A step-by-step screen of crystals of space group P2/m for a wanted mean nearest-neighbour distance

The task is to pick out, from 11 crystals of space group P2/m, one that has a mean nearest-neighbour distance of 2.4099 Å within 0.0300 Å. We calculate the mean nearest-neighbour distance for a single candidate at a time with SevenNet-0, run in SevenNet.

For each candidate the mean atomic mass is known in advance, as the following table shows.

```
candidate	mean atomic mass (u)
Cu3Ag3Au2Sn4	115
CsRbBi2F8	66
Hf2TiVO8	49
TaW2Mo	161
Co4PdPt2Ir	116
In6CoCu2Au3	122
HfNb2VN4	59
Ta5Nb	166
Al5CoCu3	43
TaW	182
TiV3O8	27
```

For crystals of space group P2/m, earlier results suggest that a higher mean atomic mass usually goes together with a larger mean nearest-neighbour distance. This gives us a useful hint about which candidate to try next.

We begin with TaW2Mo, whose mean nearest-neighbour distance comes out as 2.7437 Å.

To bring the value down toward the target, we pick a crystal with a lower mean atomic mass, namely Cu3Ag3Au2Sn4 with 115 u. It yields 2.7610 Å.

The rule of thumb did not work for Cu3Ag3Au2Sn4, whose result lies further from the target. The mean atomic mass is evidently not the whole story, and we keep searching. Since the result is too high, the next candidate should have a lower mean atomic mass. HfNb2VN4, at 59 u, gives 2.1661 Å.

From a linear estimate based on the last two results, the target lies at a mean atomic mass of about 82 u. Among those left, CsRbBi2F8 is nearest (66 u) and gives 2.4298 Å.

So this is the crystal we were looking for, with a result close enough to 2.4099 Å. The search took four runs.